## Which of the films that contain sulfur has the wanted ionisation energy

The search covers 11 films that contain sulfur. The goal is an ionisation energy of 5.800 eV, within 0.060 eV. Each candidate is calculated in turn with PBEsol in Quantum ESPRESSO 7.5. For each candidate, the mean nearest-neighbour distance is already known from earlier calculations. The values follow.

```
candidate,crystal structure,film,mean nearest-neighbour distance (Å)
Zn3SO2(110),Cmc2_1,10.2 Å,1.997
HfSnS4(010),Pc,6.3 Å,2.447
CdPb3S4(11-20),R-3m,8.2 Å,2.647
HgS(10-10),wurtzite,10.8 Å,2.484
PdSeS(010),Pca2_1,11.4 Å,2.276
In2S3(0001),R-3c,5.9 Å,2.447
CdS2(001),Pa-3,9.4 Å,2.265
PtSnS4(110),Imma,7.6 Å,2.361
Hg5Se2S3(11-20),R3m,6.4 Å,2.513
Pb2SeS(110),P4/mmm,12.0 Å,2.813
Ti5S2O8(001),–,"12 Å, S at the surface",1.978
```

Earlier results for films that contain sulfur show that a larger mean nearest-neighbour distance mostly goes with a lower ionisation energy. This guides the choice among the candidates.

The search starts with CdPb3S4(11-20), whose ionisation energy is 4.845 eV.

The result lies below the target. Next is PtSnS4(110), with a smaller mean nearest-neighbour distance of 2.361 Å. It gives 5.809 eV.

This is the crystal sought. The search took two runs.